It was to be determined at which biaxial strain in the (001) plane the electronic permittivity of SrTe (rock salt) comes to 6.15 within 0.02. Calculations were performed with Quantum ESPRESSO 7.5 at the PBEsol level. The accessible settings are restricted to -1.5, 0, +1.5 and +3 %, and no runs are possible at any other value.

The search was started at 0 %. The result was 6.25. With the value above the target and only one run available, a second point was required. At +3 %, 6.06 was obtained. Drawing a straight line through the last two points yields about +1.6 % for the target. The next run was therefore performed at +1.5 %, giving 6.15. This lies within the tolerance, and the search is ended.